The question was which of 12 crystals of two elements comes to a Young's modulus of 261.0 GPa, within 9.0 GPa. I calculated the Young's modulus one candidate at a time with PBE in the unnamed code. The table below lists the mean nearest-neighbour distance of each candidate, taken from earlier calculations.

```
candidate    structure  mean nearest-neighbour distance (Å)
ZrZn2      cubic Laves                               2.7650
NbC            WC type                               2.2766
Y2O3              C2/m                               2.2430
CoAu3       Cu3Au type                               2.8670
SnSe2            I-42d                               2.5763
Li2S          P6_3/mmc                               2.4767
InAs       zinc blende                               2.6790
Ta6Cr7            R-3m                               2.5908
NbN            WC type                               2.2361
In7Mo            Im-3m                               3.1606
Si3Sn2            Imm2                               2.5357
HfO2          P4_2/nmc                               2.0695
```

Among crystals of two elements, a larger mean nearest-neighbour distance has mostly gone with a lower Young's modulus in earlier results, which helped decide which candidate to try.

For CoAu3, the first one I calculated, the result was 49.4 GPa. This was too low, which called for a smaller mean nearest-neighbour distance. I chose Li2S at 2.4767 Å, and the result was 43.4 GPa. The result for Li2S moved away from the target, against the rule of thumb, so the mean nearest-neighbour distance is clearly not all that counts. I carried on with the search from there. Being too low, the result pointed to a crystal with a smaller mean nearest-neighbour distance. That was NbN, at 2.2361 Å, with a result of 521.7 GPa. A straight line through the last two results puts the target at a mean nearest-neighbour distance of about 2.3672 Å. Of the crystals left, NbC comes nearest, at 2.2766 Å, and it gave 259.7 GPa. That makes this crystal the one being looked for, and the search stops here.